Selection of a crystal from crystals that contain nitrogen by its volume per atom

Which of 12 crystals that contain nitrogen has a volume per atom of 12.7 Å³, within 0.2 Å³? The volume per atom is calculated for one candidate at a time, with PBEsol in Quantum ESPRESSO.

The following table gives the known mean atomic mass of each candidate.

```
candidate   structure  mean atomic mass (u)
Al2Ga3InN6      P-4m2                  38.5
TiNb4VN6         Pmm2                  46.2
Y2GaInN4          R3m                  52.3
Ti2NbMoN4      P4/mmm                  42.6
Al2InSbN4          Pm                  43.3
B6AsP2N3         P31m                  20.3
HfTa2NbN4        Pmm2                  86.2
CrN            I4/mmm                  33.0
Hf3Sn3N8           R3                  71.7
HfSi5N8           I-4                  30.8
Ti2Cr6CN3          C2                  38.5
La8Se3S3N4         Pm                  83.4
```

A trend known from earlier results for crystals that contain nitrogen was used: a higher mean atomic mass mostly goes with a larger volume per atom.

For the first candidate, La8Se3S3N4, a value of 24.4 Å³ is found. Since the value is too high, a candidate with a lower mean atomic mass is chosen. HfSi5N8 (30.8 u) gives 10.5 Å³. A crystal with a higher mean atomic mass is required, as the last value is too low. Ti2NbMoN4, whose mean atomic mass is 42.6 u, yields 9.8 Å³. The result for Ti2NbMoN4 has moved away from the target, against the rule of thumb, so the mean atomic mass is not all that counts. The search is continued. With the result too low, Y2GaInN4 is taken next, as its mean atomic mass of 52.3 u is higher. It gives 12.6 Å³. The target of 12.7 Å³ is matched within the tolerance by this crystal, and the search was closed after four runs.